Among 15 crystals of space group Cm that contain sulfur, we look for a band gap of 0.565 eV, give or take 0.060 eV. The candidates are calculated one after another using PBE in GPAW. All calculations start from structures relaxed earlier with PBEsol. We already have the mean atomic mass for all candidates, as listed below.

| candidate | mean atomic mass (u) |
|---|---|
| Al2GaAu3S6 | 75.6 |
| Cd6SeS5 | 76.1 |
| Cd6Te2Se3S | 99.9 |
| Cd6Te2SeS3 | 92.1 |
| Cd4Se3S | 89.8 |
| MnZnS2 | 46.1 |
| Zn4Se3S | 66.3 |
| Mg2ZnHgS4 | 55.4 |
| Cd6TeSe4S | 95.8 |
| Sc2Sb2Te3S3 | 81.2 |
| ZnCd3HgS5 | 76.3 |
| Hg4Se3S | 133.9 |
| Hf4TeSe2S5 | 96.7 |
| CdHgS2 | 94.3 |
| ZnPbS2 | 84.2 |

Earlier results for crystals of space group Cm that contain sulfur show that those with a higher mean atomic mass mostly have a smaller band gap. We use this to guide the choice.

We start with CdHgS2, whose band gap comes out as 0.344 eV. That is too low, so the next candidate should have a lower mean atomic mass: Cd4Se3S, with 89.8 u. It gives 0.745 eV. With the result above the target, the next choice is Cd6Te2SeS3, which has a higher mean atomic mass of 92.1 u. Its result is 0.620 eV. With this result within the tolerance, we have found our crystal after three runs in total.